For AlInAs2 (P-4m2), the question is which shear strain between [001] and [100] gives a minimum direct gap of 1.32 eV within 0.01 eV. It is answered with G0W0@PBE calculations, run in VASP. Before these calculations, the structures were relaxed with PBEsol. For this question the available settings are 0, +1.5, +3 and +4.5 %. No other values can be computed.

The first run, at +1.5 %, gives 1.36 eV. This lies above the target. To see which way the value moves, a second run is made at +3 %, which gives 1.32 eV. The result lies within the tolerance, and the search stops here.